Which of these 11 crystals of space group Fm-3m has an elastic constant C11 of 308.7 GPa, within 10.0 GPa? We'll check them one by one, using MACE-MPA-0 in MACE 0.3.16. The table below shows the mean nearest-neighbour distance for each candidate. We have these from earlier calculations.

| candidate | mean nearest-neighbour distance (Å) |
|---|---|
| Li6ZnCl8 | 2.54 |
| Li6CdCl8 | 2.62 |
| Li3In | 2.90 |
| Li6HgCl8 | 2.63 |
| BaSrNb2O6 | 2.23 |
| TaNbCo6 | 2.58 |
| BaCaNb2O6 | 2.22 |
| Ca2TiReO6 | 2.12 |
| MnCo6Pt | 2.56 |
| Ba2TiPbO6 | 2.20 |
| HfNbPb2O6 | 2.23 |

Earlier results for crystals of space group Fm-3m show a pattern. Those with a larger mean nearest-neighbour distance mostly have a lower elastic constant C11. We use that to pick the next candidate.

Start with MnCo6Pt. It comes out at 251.5 GPa. The value is too low, so we move to a smaller mean nearest-neighbour distance. We take BaSrNb2O6 (2.23 Å) and get 308.6 GPa. This crystal fits. The search ends here.